**Finding the biaxial strain in the (001) plane that gives Sb2AsPF (C2/m) a chosen volume per atom**

The volume per atom of Sb2AsPF (C2/m) should come to 22.230 Å³, within 0.050 Å³. The question is which biaxial strain in the (001) plane achieves this. Runs with PBE+D3(BJ) in VASP 6.6.1 are used to find out. Settings are fixed in advance. They are -2, -1, 0, +1 and +2 %, and runs are possible at these only.

The opening run uses 0 %. It yields 21.701 Å³. The value so far is too low. It is known that stretching a crystal usually gives it more volume. The next setting is therefore +1 %. It gives 21.972 Å³. The last two runs suggest, on a straight line, a setting of about +2.0 %. The nearest available one is +2 %. At +2 %, the value is 22.248 Å³. The target is met. The search ends here, after three runs.